This entry determines, by PBEsol calculations in VASP, the pressure at which CaMg3H8 (Immm) attains a lattice parameter b of 6.14 Å within 0.01 Å. Calculations can be done at 0, 1.5, 3, 4.5 and 6 GPa and at no other settings.

Beginning with 0 GPa, I get 6.36 Å. With the value too high at this point, I use the fact that pressure usually shortens the lattice parameters. Accordingly I run 1.5 GPa next, which gives 6.28 Å. The linear estimate through the last two points is 4.1 GPa. Taking the nearest available setting, 4.5 GPa, I obtain 6.14 Å. This is within the tolerance, so I stop here.